Candidates: 11 crystals that contain iodine. Target band gap: 1.0 eV, within 0.2 eV. Method: PBE in VASP, one candidate at a time. The table lists the formation energy for each candidate. The values come from earlier calculations.

| candidate | structure | formation energy (eV/atom) |
|---|---|---|
| BaIF | P4/nmm | -2.9693 |
| Na3SI | Pm-3m | -1.1523 |
| Cs2AgSbI6 | P4/mmm | -0.9064 |
| Li6I3N | I4/m | -0.9594 |
| Li12IBr2Cl9 | C2/m | -1.7398 |
| Cs6IClO2 | P-6m2 | -1.3462 |
| Ca4CSI2 | C2/m | -1.1845 |
| Co2CuP2I2 | F-43m | -0.0256 |
| Tl2SnPbICl5 | Pmmm | -0.9354 |
| AlCu2IN2 | I-4m2 | 0.0486 |
| Mg4Cd2P2I5Cl | I4/mmm | -0.6476 |

Earlier results cover crystals that contain iodine. In these, the band gap is mostly smaller where the formation energy is higher. The search uses this as a guide.

The opening candidate, AlCu2IN2, yields 0.0 eV. The result is too low. Next is Mg4Cd2P2I5Cl, with a lower formation energy (-0.6476 eV/atom). It gives 0.0 eV. This undershoots. The search turns to Ca4CSI2, whose formation energy is lower at -1.1845 eV/atom. The result is 0.9 eV. This is the crystal sought. The search ends.